Finding a wanted density among crystals of space group I-4m2 that contain sulfur

Among 16 crystals of space group I-4m2 that contain sulfur, we look for a density of 4.7 g/cm³, with a tolerance of 0.1 g/cm³. The density is calculated with PET-OMat-S in UPET 0.3.1, one crystal after another.

For guidance, the table below gives the known mean atomic mass of each candidate.

\begin{tabular}{lr}
\hline
candidate & mean atomic mass (u) \\
\hline
ZnCd2SeS2 & 72 \\
LiBeAgS2 & 38 \\
Be4CdSe3S2 & 45 \\
GeSb2Te2S2 & 91 \\
KLiMnS2 & 33 \\
GeBi2S4 & 88 \\
Cd5Se2S3 & 82 \\
Cd5TeSe2S2 & 91 \\
Zn2Cd3TeS4 & 72 \\
Zn3SeS2 & 57 \\
Cd3Se2S & 88 \\
Zn2CdSe2S & 72 \\
MgHg4S5 & 99 \\
Sc2GeS4 & 42 \\
Mg5TeS4 & 38 \\
GeAs2Te2S2 & 77 \\
\hline
\end{tabular}

The choice is guided by a trend seen in earlier results for crystals of space group I-4m2 that contain sulfur: a higher mean atomic mass mostly means a higher density.

The first candidate is Cd5TeSe2S2, and its density comes out as 5.1 g/cm³. Too high, so we pick a lower mean atomic mass. For Cd5Se2S3, with 82 u, we get 4.9 g/cm³. The result is above the target. Next is GeAs2Te2S2, with a lower mean atomic mass of 77 u, which gives 5.4 g/cm³. The result for GeAs2Te2S2 moved away from the target, against the rule of thumb. So the mean atomic mass is not all that counts. We continue the search. We need a lower value, so we choose Zn3SeS2 with its lower mean atomic mass of 57 u. It gives 4.4 g/cm³. That falls short. A crystal with a higher mean atomic mass is next, namely ZnCd2SeS2 at 72 u, giving 4.8 g/cm³. The search ends with ZnCd2SeS2, which gives 4.8 g/cm³. This took five runs.